The question is at which biaxial strain in the (11-20) plane the minimum direct gap of AlP (wurtzite) reaches 3.64 eV, within 0.02 eV. Calculations with PBE0@PBE in GPAW 26.7.0 answer it. These calculations start from structures relaxed with r2SCAN. Runs are available only at -3.6, -2.4, -1.2 and 0 %.

The first run, at −1.2 %, gives 3.79 eV. The value is too high. The direction is not yet known. A second run at 0 % gives 3.89 eV. Moving this way made the value worse. So −3.6 %, on the other side, is tried next. It gives 3.48 eV. A straight line through the last two runs reaches the target at about −2.2 %. The nearest setting available is −2.4 %. It gives 3.65 eV. This lies close enough to the target of 3.64 eV. The search stops after four runs.

All runs described above are collected in the following table. They appear in the order of calculation.

| strain (%) | minimum direct gap (eV) |
|---|---|
| −1.2 | 3.79 |
| 0 | 3.89 |
| −3.6 | 3.48 |
| −2.4 | 3.65 |